### Screening crystals of three elements for a target volume per atom

Calculations with CP2K at the PBE+D3(BJ) level were carried out candidate by candidate to find which of 10 crystals of three elements has a volume per atom of 28.9 Å³ within 0.7 Å³. The previously known mean atomic masses of the candidates are collected in the following table.

| candidate | structure | mean atomic mass (u) |
|---|---|---|
| ZnPbTe2 | P-4m2 | 131.9 |
| Ca3SbN | Pm-3m | 51.2 |
| GaAgTe2 | Aem2 | 108.2 |
| InBAs2 | P-4m2 | 68.9 |
| InSbS3 | C2/m | 66.6 |
| LaAl2Ga2 | P-3m1 | 66.5 |
| AgAuSe | Fddd | 127.9 |
| Sr4BiSb | Cmmm | 113.5 |
| GaB4P5 | Cm | 26.8 |
| Ga4Sb3As | Amm2 | 89.9 |

For crystals of three elements, earlier results indicate that the volume per atom is mostly larger where the mean atomic mass is higher. We use this to guide the choice.

Calculated first, LaAl2Ga2 has a volume per atom of 22.4 Å³.

With the result below the target, we turned to GaAgTe2, whose mean atomic mass of 108.2 u is higher, and found 30.8 Å³.

On a linear estimate, the target should be met at a mean atomic mass near 98.8 u. Ga4Sb3As, with a mean atomic mass of 89.9 u, is the nearest of the remaining crystals and gives 27.7 Å³.

The search therefore concludes without finding a suitable crystal. According to the guiding rule and the values obtained so far, the mean atomic mass of the wanted crystal should lie between 89.9 u and 108.2 u, but every untried candidate lies outside this window. The nearest value, 27.7 Å³, was found for Ga4Sb3As.